The task is to find a crystal with a band gap of 1.158 eV, within 0.100 eV. There are 11 crystals of space group R3m to choose from. We calculate them one by one with B3LYP in VASP. The structures used here come from an earlier relaxation with LDA.

Each candidate's mean atomic mass is known in advance. It is listed below.

<table>
<tr><th>candidate</th><th>mean atomic mass (u)</th></tr>
<tr><td>ZnHgS2</td><td>83</td></tr>
<tr><td>ZnHgSe2</td><td>106</td></tr>
<tr><td>GaInAsP</td><td>73</td></tr>
<tr><td>HfSi4GeN8</td><td>34</td></tr>
<tr><td>Al3GaAsP3</td><td>40</td></tr>
<tr><td>BaSrCuBrO2</td><td>67</td></tr>
<tr><td>ZnSiN2</td><td>30</td></tr>
<tr><td>Si3Ge5</td><td>56</td></tr>
<tr><td>HfSi2N4</td><td>42</td></tr>
<tr><td>ZnGeN2</td><td>42</td></tr>
<tr><td>Si2GeN4</td><td>26</td></tr>
</table>

The mean atomic mass helps us here. In earlier results for crystals of space group R3m, crystals with a higher mean atomic mass mostly had a smaller band gap.

We begin with Si2GeN4 and obtain 4.512 eV. This lies above the target. So we move to a higher mean atomic mass. ZnHgS2 has 83 u and gives 1.856 eV. The straight line through the last two results reaches the target at a mean atomic mass of about 98 u, and ZnHgSe2 (106 u) is closest among those left. It gives 1.142 eV. This crystal meets the target of 1.158 eV. The search ends after three runs.